Search for a target maximum zone-centre phonon frequency without LO shift among crystals of space group P-6m2 that contain cobalt

The question is which of 8 crystals of space group P-6m2 that contain cobalt has a maximum zone-centre phonon frequency without LO shift of 306.8 cm⁻¹, within 2.0 cm⁻¹. The maximum zone-centre phonon frequency without LO shift is calculated for one candidate at a time with PBEsol in VASP.

Earlier calculations provide the bulk modulus for every candidate. These values are given in the following table.

\begin{tabular}{lr}
\hline
candidate & bulk modulus (GPa) \\
\hline
NbCo6W & 289.82 \\
TiCo6Mo & 268.60 \\
Co2CuAg & 171.21 \\
CoCu2Ag & 158.66 \\
TiNbCo6 & 249.69 \\
CoAg2Sn2 & 111.77 \\
TiTaCo6 & 255.71 \\
TiCo6W & 277.19 \\
\hline
\end{tabular}

The choice of the next candidate is guided by earlier results for crystals of space group P-6m2 that contain cobalt, in which a higher bulk modulus is mostly accompanied by a higher maximum zone-centre phonon frequency without LO shift.

1. For TiCo6W, the first candidate, the result is 318.5 cm⁻¹.
2. Since the value exceeds the target, the next candidate should have a lower bulk modulus. The calculation for TiTaCo6, whose bulk modulus is 255.71 GPa, gives 307.9 cm⁻¹.

This satisfies the tolerance, so the crystal is the one sought. The search required two runs in total.